The density of states near the Fermi level of crystals that contain mercury and the choice of a crystal

Which of 9 crystals that contain mercury reaches a density of states near the Fermi level of 0.89 states/eV per atom, within 0.02 states/eV per atom? Each candidate is calculated in turn with r2SCAN+rVV10 in VASP. The table below lists the mean nearest-neighbour distance of every candidate, taken from earlier calculations.

| candidate | mean nearest-neighbour distance (Å) |
|---|---|
| HgCl (CsCl type) | 3.0991 |
| HgGeSe (P3m1) | 2.7483 |
| HgTe (rock salt) | 3.0307 |
| HgSnSe2 (P-6m2) | 2.6734 |
| NiHg4 (Im-3m) | 2.6243 |
| HgSnTeSe (P-6m2) | 2.7553 |
| HgSiBiN (P3m1) | 2.1173 |
| HgSnBi2 (R3m) | 2.8876 |
| HgTe (NiAs type) | 3.0522 |

Among crystals that contain mercury, a larger mean nearest-neighbour distance has mostly come with a higher density of states near the Fermi level in earlier results, which guides the selection.

First, NiHg4 is calculated, giving 0.23 states/eV per atom.

The result is too low, which points to a larger mean nearest-neighbour distance. The next candidate is therefore HgCl, with a mean nearest-neighbour distance of 3.0991 Å, and it gives 0.88 states/eV per atom.

With this value inside the tolerance, the search is complete after two runs.